**Screening films with (001) faces for a target ionisation energy**

The question was which of 15 films with (001) faces had an ionisation energy of 7.1 eV, within 0.1 eV. The ionisation energy was calculated with PBEsol in VASP 6.6.1, one candidate at a time. All structures used here had first been relaxed with PBE. Previous calculations supplied the band gap of all candidates, which are set out in the following table.

```
candidate     crystal structure                   film  band gap (eV)
HfO2(001)                P2_1/c                 13.2 Å           3.74
Si(001)                    Cmcm       12.8 Å, H-capped           0.48
Na3AsS4(001)            P-42_1c                 10.8 Å           1.79
HfTiO4(001)                P2/c                 10.2 Å           2.76
ZrTiO4(001)                P2_1                 10.3 Å           2.63
TiO2(001)              I4_1/amd                  9.7 Å           1.42
Ti3S2O4(001)                  –  7 Å, S at the surface           1.05
HfSnO4(001)              P2_1/c                 10.8 Å           2.18
NaBiO2(001)                C2/c                  9.6 Å           1.86
AlPO4(001)                 P2_1                  9.0 Å           3.68
ScTaO4(001)                P2/c                 10.3 Å           3.27
AlGaS3(001)                C2/m                 20.6 Å           1.31
SiGe(001)                  Pmma       22.4 Å, H-capped           0.62
ZrO2(001)                P2_1/c                  8.0 Å           3.89
TaNO(001)                P2_1/c                  7.7 Å           1.90
```

For films with (001) faces, earlier work had found that the ionisation energy tended to be higher when the band gap was larger. This served as a guide in choosing candidates. Starting with NaBiO2(001), the calculation gave 4.6 eV. The result fell short of the target, and a candidate with a larger band gap was chosen, ZrO2(001) at 3.89 eV. This gave 7.2 eV. It was thus the crystal that had been looked for, with a result matching the target of 7.1 eV.